Which of 13 crystals of space group Pm has a mean nearest-neighbour distance of 2.55 Å, to within 0.03 Å? Candidates are calculated one after another with SevenNet-l3i5 in SevenNet. The mean atomic mass of each candidate is already known and is listed below.

| candidate | mean atomic mass (u) |
|---|---|
| Hf2TiWO8 | 60 |
| MgZn7O8 | 38 |
| Ga4In2Sb3As2P | 88 |
| Ti2NiPtSi4 | 58 |
| HfVNiPt5Si8 | 93 |
| Ba2SrTi3O9 | 43 |
| Ni3PtSi2Ge2 | 72 |
| In6SbAs3P2 | 91 |
| Ni2PdPtSiGe3 | 83 |
| W2Si3Ge | 87 |
| Zn3AlGaO6 | 35 |
| TiV3Co2Pd2Si4 | 54 |
| ZrSnPb2O6 | 72 |

For crystals of space group Pm, previous results show a tendency for the mean nearest-neighbour distance to be larger where the mean atomic mass is higher. This is used to guide the search. The search begins with Ba2SrTi3O9, for which the calculated mean nearest-neighbour distance is 2.06 Å. With the value too low, Ni2PdPtSiGe3 is chosen next for its higher mean atomic mass of 83 u. The calculation returns 2.38 Å. Too low. The search turns to In6SbAs3P2, whose mean atomic mass of 91 u is higher, and finds 2.65 Å. A straight line through the last two results puts the target at a mean atomic mass of about 88 u. Among the remaining candidates, Ga4In2Sb3As2P comes nearest, with 88 u, and it gives 2.56 Å. This is close enough to the target of 2.55 Å, and the search concludes with this crystal after four runs.